## A search over share of Hf replaced by Nb for a target lattice parameter c in ZrHfCN (P3m1)

Aim of this experiment: find the share of Hf replaced by Nb that brings the lattice parameter c of ZrHfCN (P3m1) to 5.480 Å (tolerance 0.004 Å). Method: PBE, as implemented in VASP. For this question, only the settings 0, 33.3, 66.7 and 100 % are open to us in the runs.

We begin with 66.7 %, which yields 5.487 Å. That is too high. With one run we cannot tell which way to go, so a second run is made at 100 %. It gives 5.467 Å. Result of the search: no setting found. Neighbouring settings 66.7 % and 100 % give values on either side of the target of 5.480 Å, and both are outside the tolerance. Closest setting: 66.7 %, at 5.487 Å. Linear estimate for the target: about 78 %.